# TaNb5C6 (P-6): setting the strain normal to the plane by adjusting the biaxial strain in the (0001) plane

The aim was a strain normal to the plane of 1.419 % for TaNb5C6 (P-6), within 0.200 %, by adjusting the biaxial strain in the (0001) plane. All runs were r2SCAN calculations in VASP 6.6.1. The calculations can only be run at -2, -1, +1 and +2 %.

Starting at +1 %, I obtained -0.867 %. Because a crystal that is stretched in a plane usually gets thinner across it, a value that is too low tells you which side of the range to search. I therefore went to -1 % and got 0.779 %. Drawing a straight line through the last two results gives about -1.8 % for the target. The closest setting I could use was -2 %, and there the result was 1.520 %. That falls within the tolerance, so no further runs were needed.